At which share of S replaced by Se does the band gap of GeSnS4 (I-4) come to 2.96 eV, within 0.05 eV? We answer this with mBJ runs in VASP. Before these calculations, another method, PBEsol, relaxes the crystal structures. The only settings we can calculate are 0, 25, 50, 75 and 100 %.

First run at 75 %: 2.12 eV.
Below target, direction unknown. Second run at 50 %: 2.33 eV.
The trend is right but the step too small. We push on to 25 % and obtain 2.55 eV.
We continue in the same direction, to 0 %, since the last step falls short. Result: 2.94 eV.
This is within the tolerance, so the search stops here.